At which pressure does the change in volume per atom of Si3Ge (C2/m) reach -2.16 %, within 0.10 %? We answer this with PBEsol calculations in GPAW. Runs are possible only at 1, 2, 3 and 4 GPa.

We start at 4 GPa. The result is -4.07 %.

The search started at an end of the range. That result is too low. The remaining settings all lie on one side. We run 3 GPa next and obtain -3.13 %.

Drawing a straight line through the last two results gives about 2.0 GPa. At 2 GPa, the nearest setting, the result is -2.14 %.

This meets the target. At 2 GPa the value is -2.14 %. The search took three runs.

Runs, in the order they were made:

```
pressure (GPa)  change in volume (%)
4                              -4.07
3                              -3.13
2                              -2.14
```